# Adjusting strain along [100] under uniaxial stress to obtain a given band gap for YCrO3 (Pnma)

The question taken up next concerns YCrO3 (Pnma): which strain along [100] under uniaxial stress gives it a band gap of 1.991 eV, to within 0.005 eV? It is settled by calculations with r2SCAN+rVV10 in VASP 6.6.1. The crystal structures had been relaxed beforehand with r2SCAN. Calculations are available at -0.8, 0, +0.8 and +1.6 % and at no other settings.

A first calculation is made at -0.8 % and returns 2.057 eV.

The first run was placed at one end of the range of settings, and its result came out too high. Only settings on one side are left to try, so the search moves to +0.8 %, which gives 1.991 eV. With this result inside the tolerance, the search stops here, having taken two runs.